The volume per atom of Mn2PCl (R-3m) is to be brought to 17.018 Å³, within 0.080 Å³, by choosing the pressure. Each run is a PBE calculation in VASP. Only 0, 1.5, 3, 4.5 and 6 GPa may be used as settings for the runs.

Run 1 at 0 GPa: 17.867 Å³. The value so far is too high. Since pressure lowers the volume per atom, the next setting to try is 3 GPa, which gives 16.970 Å³. That is close enough to the target, so we stop here. By interpolation, the setting for exactly 17.018 Å³ is about 2.84 GPa.